Sought: a crystal among 15 crystals of space group C2/m whose formation energy is -2.463 eV/atom, within 0.100 eV/atom. The formation energy is obtained with LDA in SIESTA, for one candidate at a time.

Earlier calculations provide the mean nearest-neighbour distance of every candidate. The values are shown below.

```
candidate   mean nearest-neighbour distance (Å)
Nb2WMo2                                    2.71
MgZn2C3N6                                  1.47
TaW4                                       2.71
NbWSi4                                     2.62
ScAl2Ag3O6                                 1.96
Li3Os4Si3                                  2.39
Ga2InN3                                    2.12
Ta3Nb4N7                                   2.16
Ti4Pb2O9F2                                 1.97
GeSnSe4                                    2.63
NbW4                                       2.71
Hf4ZnSn                                    2.88
ZrNb3N4                                    2.16
ScInN2                                     2.24
Ta2CN                                      2.17
```

Earlier results for crystals of space group C2/m show that those with a larger mean nearest-neighbour distance mostly have a higher formation energy. This was used to guide the choice of candidates.

1. For the first candidate, Ta3Nb4N7, a value of -1.603 eV/atom is found.
2. A crystal with a smaller mean nearest-neighbour distance is required, as the last value is too high. ScAl2Ag3O6, whose mean nearest-neighbour distance is 1.96 Å, yields -2.463 eV/atom.

The target of -2.463 eV/atom is matched within the tolerance by this crystal, and the search was closed after two runs.